At which biaxial strain in its plane does the ionisation energy of InS (single layer) reach 6.389 eV, within 0.010 eV? This was determined by PBEsol calculations in GPAW 26.7.0. Results can be obtained at 0, +0.8, +1.6 and +2.4 %, but not at intermediate or further settings.

A first calculation at 0 % gives a value of 6.422 eV.

The value from the first run, taken at an end of the range, was too high. Since the search cannot go further in that direction, it proceeds to +0.8 %, where the value is 6.365 eV. Neither 0 % nor +0.8 %, the two neighbouring settings whose results enclose 6.389 eV, comes within the tolerance. The nearer result belongs to +0.8 % and amounts to 6.365 eV. A linear estimate between the two points gives about +0.46 % for the target.